Which strain along [010] under uniaxial stress brings ZnCdSeS (Pm) to the wanted volume per atom?

The task is to find the strain along [010] under uniaxial stress that brings the volume per atom of ZnCdSeS (Pm) to 24.77 Å³, within 0.02 Å³. Calculations with PBE in VASP 6.6.1 answer it. At present the workflow accepts just the settings -2, -1, 0, +1 and +2 %.

At +2 %, the first calculation yields 24.92 Å³. The result so far is too high. Since stretching a crystal usually gives it more volume, the search moves to +1 %, which gives 24.83 Å³. A linear estimate from the last two runs puts the target near +0.3 %. We run the nearest available setting, 0 %, and get 24.73 Å³. The results for the neighbouring settings 0 % and +1 % straddle 24.77 Å³, and neither is close enough. The search settles on 0 %, the closer of the two, with 24.73 Å³. A linear fit between them reaches the target at about +0.4 %.

We list the runs from this report in the table below, keeping the order in which they were made.

| strain (%) | volume per atom (Å³) |
|---|---|
| 2 | 24.92 |
| 1 | 24.83 |
| 0 | 24.73 |